### Screening films that contain nickel for a chosen maximum atomic spin moment

Here is a search problem. Which of these 12 films that contain nickel has a maximum atomic spin moment of 2.048 μB to within 0.050 μB? We answer it with SIESTA 5.4.2 at the WC level, one candidate after another. Before these calculations, the crystal structures had been relaxed with PBEsol. We start from the density of states near the Fermi level of the candidates, which earlier calculations provide:

| candidate | crystal structure | film | DOS within 0.2 eV of the Fermi level (states/eV per atom) |
|---|---|---|---|
| Fe2Ni3Pt(110) | P4/mmm | 7.3 Å | 1.094 |
| Fe3NiP2(100) | Pmn2_1 | 3.5 Å | 0.863 |
| Fe5Co4Ni(110) | P4/mmm | 4.0 Å | 0.754 |
| FeCoNi(100) | I4mm | 6.1 Å | 0.983 |
| FeCo2Ni(100) | I-4m2 | 7.0 Å | 1.093 |
| CoNi(110) | P4/mmm | 5.1 Å | 1.566 |
| CoNiPd2(110) | Pmm2 | 4.3 Å | 1.235 |
| MnGaNi2(100) | I4/mmm | 7.5 Å | 0.710 |
| Fe2NiPt(110) | Pmmm | 4.2 Å | 1.063 |
| FeNi2(110) | I4/mmm | 5.2 Å | 1.183 |
| CoNi2Cu(110) | Pmm2 | 6.0 Å | 1.246 |
| NiPt2(0001) | CdI2 type | 19.4 Å | 1.497 |

Earlier results for films that contain nickel show that those with a higher density of states near the Fermi level mostly have a smaller maximum atomic spin moment. We use this to guide the choice.

Starting with Fe2NiPt(110), we get 2.918 μB. That's above the target. Next is CoNi2Cu(110), whose density of states near the Fermi level is higher at 1.246 states/eV per atom, and it gives 1.773 μB. A straight line through the last two results puts the target at a density of states near the Fermi level of about 1.202 states/eV per atom. Of the remaining candidates, FeNi2(110) comes nearest (1.183 states/eV per atom), and it gives 3.102 μB. From the last two results, a straight line points to a density of states near the Fermi level of about 1.233 states/eV per atom. Among those left, CoNiPd2(110) is closest with 1.235 states/eV per atom. The calculation gives 2.033 μB. So this crystal is the one we were looking for.